Biaxial strain in the (001) plane required for a target in-plane stress in AlF3 (ReO3 type)

This search determines the biaxial strain in the (001) plane that gives AlF3 (ReO3 type) an in-plane stress of 6.57 GPa within 0.70 GPa. Each run is an r2SCAN calculation in VASP 6.6.1. Only the following settings can be computed: -2, -1, +1 and +2 %.

At +1 %, the first calculation gives 3.46 GPa. The value so far is too low. Since more stretching needs more tensile stress, the next setting is +2 %, which gives 6.56 GPa. This run is within the tolerance. No further settings are tried.